The question considered here is at which share of Pd replaced by Co the net spin moment per atom of Pd (fcc) reaches 1.34 μB, to within 0.04 μB. It is answered by calculations with PBE in SIESTA. Before these calculations, the structures were relaxed with a different method, PBEsol. Calculations can be performed only at the following settings: 25, 50, 75 and 100 %.

Starting at 25 %, one obtains 0.79 μB. The search began at a setting at the edge of the range, where the value proved too low. This leaves settings on a single side, of which 50 % comes next. Its result is 1.11 μB. A straight line through the last two runs reaches the target at about 68 %. The nearest available setting is 75 %, which gives 1.36 μB. This result agrees with the target of 1.34 μB within the tolerance, and the search ends after three runs.